Target: a volume per atom of 34.5 Å³, within 0.7 Å³. Candidates: 11 crystals that contain potassium. Method: PBEsol in GPAW 26.7.0, one candidate per run. The table lists the known mean atomic mass of each candidate.

```
candidate                 mean atomic mass (u)
K2PdCl4 (P4/mmm)                         46.63
KNaNb2S6 (Pmm2)                          44.03
K2PtH4 (I4/mmm)                          39.62
KBaH3 (cubic perovskite)                 35.89
KSc2AgSe4 (P2/m)                         69.10
KCuAs (P6_3/mmc)                         59.19
RbKRhF6 (F-43m)                          37.94
KAg2SbTe4 (I-42m)                       110.87
KYSi2O6 (I-42m)                          28.02
K6SeC (P-6m2)                            40.70
KNbSe3 (R3m)                             73.78
```

Among crystals that contain potassium, earlier results link a higher mean atomic mass to a larger volume per atom in most cases. The search uses this.

The search starts with K2PdCl4, which gives 28.1 Å³. The value falls short of the target, which points to a higher mean atomic mass. KSc2AgSe4, with 69.10 u, gives 23.1 Å³. Against the rule of thumb, KSc2AgSe4 lands further from the target. The mean atomic mass alone does not decide the outcome, and the search continues. A higher mean atomic mass should raise the result, so KAg2SbTe4 (110.87 u) follows and gives 34.9 Å³. This is the crystal the search was looking for.